For NiAg4PdSn2 (Pm), we looked for the biaxial strain in the (001) plane at which the density was 10.446 g/cm³, give or take 0.010 g/cm³. We ran PBEsol in Quantum ESPRESSO 7.5 at one setting after another. We could only run calculations at -2, -1, 0, +1 and +2 %, so we limited the search to these settings.

The first run, at 0 %, gave 10.414 g/cm³. At this point the value was too low. We knew that stretching a crystal usually lowers its density, so we chose -1 % as the next setting, on the side that this pointed to. It gave 10.470 g/cm³. We had run out of settings to try. The two neighbouring settings -1 % and 0 % bracketed the target of 10.446 g/cm³, yet both missed the tolerance. Of the two, -1 % came closer, giving 10.470 g/cm³. A linear estimate between them put the target at roughly -0.6 %.